Tuning the density of TaC (rock salt) by strain along [110] under uniaxial stress

Target: density of TaC (rock salt) at 14.491 g/cm³ ± 0.009 g/cm³. Variable: strain along [110] under uniaxial stress. Method HSE06, program unnamed. Runs are available only at -0.8, 0, +0.8 and +1.6 %.

Initial setting 0 %, result 14.554 g/cm³. The result is too high, and stretching a crystal usually lowers its density. That points to +0.8 %, which was run next and gives 14.495 g/cm³. The result is close enough to 14.491 g/cm³. Search ends.